Candidates for a given maximum zone-centre phonon frequency without LO shift among crystals of three elements

It is to be found which of 15 crystals of three elements reaches a maximum zone-centre phonon frequency without LO shift of 404.73 cm⁻¹ to within 30.00 cm⁻¹. For this, SevenNet-l3i5 calculations in SevenNet are run on one candidate at a time. The following table gives the mean atomic mass, already known, for each candidate.

| candidate | mean atomic mass (u) |
|---|---|
| SrZn2Ga2 (P4/nmm) | 71.57 |
| Nb3CN2 (P-6m2) | 53.12 |
| GaIn5N6 (Cm) | 60.66 |
| YNbO4 (I-4m2) | 40.97 |
| CoNiB2 (Pmn2_1) | 34.81 |
| RbNaSe (half-Heusler) | 62.48 |
| HfVF6 (Fm-3m) | 42.93 |
| ZrSi5N8 (Pm) | 24.55 |
| Sc5AlN6 (P31m) | 27.98 |
| LaFeS3 (cubic perovskite) | 58.19 |
| AlCu2Rh (P4/mmm) | 64.25 |
| Cs2Pb3Bi (R-3m) | 182.73 |
| Fe3NiB4 (Imm2) | 33.68 |
| Hf3TiS8 (P-4m2) | 69.98 |
| VAl3N (Pm-3m) | 29.18 |

For crystals of three elements, it is known from earlier results that a higher mean atomic mass mostly goes with a lower maximum zone-centre phonon frequency without LO shift. Candidates are chosen with this in mind. A first calculation was made for RbNaSe, giving 108.14 cm⁻¹. The value is too low. The search moves to a lower mean atomic mass. For ZrSi5N8, with 24.55 u, the result is 1049.17 cm⁻¹. The linear estimate based on the last two results is a mean atomic mass of about 50.53 u. Since Nb3CN2, with 53.12 u, comes nearest among the remaining candidates, it was chosen, and 651.50 cm⁻¹ was found. Since the result was too high, GaIn5N6 was chosen next for its higher mean atomic mass of 60.66 u. A value of 575.65 cm⁻¹ was obtained. At this stage the search is considered complete, with no crystal found. The results so far, read together with the search rule, point to a mean atomic mass between 60.66 u and 62.48 u. No untried candidate is located in that range. Of all the results, the one for GaIn5N6 came closest, at 575.65 cm⁻¹. The total effort amounted to four runs.